Finding the pressure that gives Si2GeSnO8 (Immm) a chosen lattice parameter c

We want to find the pressure at which Si2GeSnO8 (Immm) has a lattice parameter c of 6.2132 Å, give or take 0.0060 Å. To do so, we run calculations with PBEsol in SIESTA. The calculations can only be carried out at a fixed set of settings, namely 0, 3, 6, 9 and 12 GPa.

We begin at 3 GPa, which gives 6.2988 Å. It is known that pressure usually shortens the lattice parameters. Because the result obtained so far is too high, the next run uses 9 GPa, and it yields 6.2389 Å.

Following a straight line through the latest two runs leads to roughly 11.6 GPa. At 12 GPa, the closest setting, the value is 6.2114 Å. The value now falls within the accepted range around the target, so the search is complete after three runs.

For reference, all the runs mentioned so far are collected here in the order they were made.

| pressure (GPa) | c (Å) |
|---|---|
| 3 | 6.2988 |
| 9 | 6.2389 |
| 12 | 6.2114 |